## Which of the bismuth-doped crystals has the wanted substitution energy?

The question here is which of 8 bismuth-doped crystals reaches a substitution energy of 6.7 eV, give or take 0.2 eV. We calculated the substitution energy one candidate at a time, using PBEsol in VASP 6.6.1.

We start from the distances to the site's neighbours of the candidates, which were calculated before:

```
candidate     crystal structure                      defect  mean distance to neighbours (Å)
HfTi3C3N                    R3m  Bi-doped, cell of 32 atoms                           2.3685
PdPtS2                     Pmm2  Bi-doped, cell of 32 atoms                           2.6664
Ge2SnSe2S                  P3m1  Bi-doped, cell of 24 atoms                           2.9362
SnP                   rock salt  Bi-doped, cell of 32 atoms                           2.8232
Si3Ge3SnC                  Pmm2  Bi-doped, cell of 32 atoms                           2.6958
Zr2Hf2N3                    R3m  Bi-doped, cell of 28 atoms                           2.4871
Cd2SeS                     P3m1  Bi-doped, cell of 36 atoms                           2.8005
Zn6Be2TeSeS6                 Pm  Bi-doped, cell of 32 atoms                           2.5728
```

Earlier results for bismuth-doped crystals show that those with a larger distance to the site's neighbours mostly have a lower substitution energy. We used this to guide which candidate to try.

For Bi-doped Cd2SeS, our first candidate, we get a substitution energy of 2.6 eV.

The result is too low. Bi-doped Zn6Be2TeSeS6, with a distance to the site's neighbours of 2.5728 Å, is a candidate with a smaller distance to the site's neighbours, and it gives 3.5 eV.

This is too low, so next we tried a crystal with a smaller distance to the site's neighbours: Bi-doped HfTi3C3N, whose distance to the site's neighbours is 2.3685 Å. It gives 8.1 eV.

From a straight line through the last two results, the target lies at a distance to the site's neighbours of about 2.4307 Å. The nearest candidate left is Bi-doped Zr2Hf2N3, with 2.4871 Å, giving 6.6 eV.

This matches 6.7 eV within the tolerance, so the search is over.